At what biaxial strain in the (001) plane does the Fermi velocity of Pt2Si (I4/mmm) come to 7.183 ×10⁵ m/s, within 0.400 ×10⁵ m/s? To find out, we ran PBEsol calculations in VASP at several settings. Only the settings -3, -1.5, 0, +1.5 and +3 % are available for runs, so the search is limited to these.

Starting from 0 %, the result is 10.524 ×10⁵ m/s. That is above the target. To see which way the value moves, we also ran at -3 % and obtained 11.683 ×10⁵ m/s.

The value changed in the wrong direction, so we go to the other side, to +1.5 %, and get 7.914 ×10⁵ m/s. The linear estimate from the last two runs is about +2.4 %. The closest setting we can use is +3 %, which yields 5.904 ×10⁵ m/s. We have to stop here without a match. The settings +1.5 % and +3 % sit next to each other, and their results bracket the target of 7.183 ×10⁵ m/s, but both miss it by more than the tolerance allows. The better one is +1.5 %, at 7.914 ×10⁵ m/s, and a straight line between them crosses the target near +2.0 %.